The share of Br replaced by I at which the volume per atom of GaCuBr4 (C2/m) reaches 30.804 Å³, within 0.300 Å³, is sought by calculations with vdW-DF-cx in SIESTA. No settings other than 0, 25, 50, 75 and 100 % were considered in the runs.

At 50 %, the first run yields 27.920 Å³.

This is too low, and the direction of the required change is not known from one run, so a second run is made at 100 %. It gives 30.879 Å³.

With this, the tolerance is satisfied. In total, two runs were made.